Adjusting the minimum optical phonon frequency of LiInO (P4/mmm) by varying the biaxial strain in the (110) plane

The question is at which biaxial strain in the (110) plane the minimum optical phonon frequency of LiInO (P4/mmm) reaches 40 cm⁻¹, within 3 cm⁻¹. Calculations with LDA in SIESTA provide the answer. Only the settings -1.6, -0.8, 0, +0.8 and +1.6 % can be examined, as the runs are restricted to these values.

The first calculation, at +0.8 %, gives 86 cm⁻¹.

Since the value exceeds the target and one run gives no indication of direction, the next calculation is placed at -0.8 %, yielding 65 cm⁻¹.

The previous step fell short of the target, so the setting was taken further, to -1.6 %, where the value is 40 cm⁻¹.

This is close enough to the target of 40 cm⁻¹, and the search ended after three runs.